Which of the crystals that contain osmium has the target Drude plasma energy?

We look for a crystal with a Drude plasma energy of 8.040 eV, give or take 0.200 eV, among 10 crystals that contain osmium. The Drude plasma energy is computed for one candidate after another, with PBE in VASP. For each candidate, the volume per atom from earlier calculations is as follows.

```
candidate          volume per atom (Å³)
OsSi (CsCl type)                 12.981
Al3Os2 (I4/mmm)                  13.957
HfOs (CsCl type)                 17.235
YOs2Si2 (I4/mmm)                 16.880
LuOs2Si2 (I4/mmm)                16.555
LaOs2Si2 (I4/mmm)                18.044
RuOs (C2/m)                      14.019
ZrOs (CsCl type)                 17.670
Ru3Os (Imm2)                     13.888
TiOs (CsCl type)                 14.796
```

Earlier results for crystals that contain osmium show that those with a larger volume per atom mostly have a lower Drude plasma energy, which helps choose where to look next.

The search begins with ZrOs. Its Drude plasma energy is 4.904 eV.

That is too low, so a crystal with a smaller volume per atom is next: Ru3Os, whose volume per atom is 13.888 Å³. It gives 8.077 eV.

That matches the target of 8.040 eV, and the search ends after two runs.